**Solving for the biaxial strain in the (0001) plane at which B (R-3m) reaches a target minimum direct gap**

The biaxial strain in the (0001) plane is varied for B (R-3m). The aim is a minimum direct gap of 2.02 eV, with a tolerance of 0.03 eV. SIESTA computes each run with vdW-DF2. The geometry of each crystal was first relaxed with PBEsol. Only the following settings can be computed: -3, -2, -1 and 0 %.

The search begins at -2 %. This gives 1.64 eV. The value is too low. With one run, the direction is unclear. We add a run at -3 %, with result 1.45 eV. A straight line through the last two runs reaches the target at about 0.0 %. The nearest available setting is 0 %. It gives 2.01 eV. This matches the target of 2.02 eV within the tolerance. The search ends after three runs.